**Selection by electron affinity among sheets that contain nickel**

Target for this search: an electron affinity of 6.622 eV, within 0.070 eV, among 15 sheets that contain nickel. The candidates are calculated one by one with rev-vdW-DF2 in VASP. The table below lists the mean nearest-neighbour distance of the candidates, taken from previous calculations.

| candidate | form | mean nearest-neighbour distance (Å) |
|---|---|---|
| NiCl2 | single layer | 2.38 |
| NiSnBr6 | single layer | 2.55 |
| CoNiBr4 | single layer | 2.54 |
| CdNi2Br6 | single layer | 2.57 |
| NiCl2O8 | 2 layers | 1.51 |
| NiI2 | 2 layers | 2.72 |
| TiNiCl6 | 2 layers | 2.35 |
| V2NiO6 | single layer | 1.73 |
| MnNi2Cl6 | 2 layers | 2.40 |
| Ni2BrCl3 | 2 layers | 2.41 |
| NiO2 | 2 layers | 1.88 |
| MnNiP2S6 | single layer | 2.14 |
| NiPO3 | 2 layers | 1.67 |
| NiPbI4 | 2 layers | 2.86 |
| NiPtO4 | single layer | 1.92 |

Previous results for sheets that contain nickel point to an opposing tendency, namely that a larger mean nearest-neighbour distance mostly accompanies a smaller electron affinity. This informs the choice.

The first calculation, for NiSnBr6, yielded 5.404 eV. As the value is too low, the search moved to a smaller mean nearest-neighbour distance, choosing V2NiO6 (1.73 Å). The calculation gave 5.625 eV. The value lies below the target. The next calculation was for NiCl2O8, which has a smaller mean nearest-neighbour distance (1.51 Å), and the result was 6.665 eV. This identifies the crystal in question, and no further candidates were examined.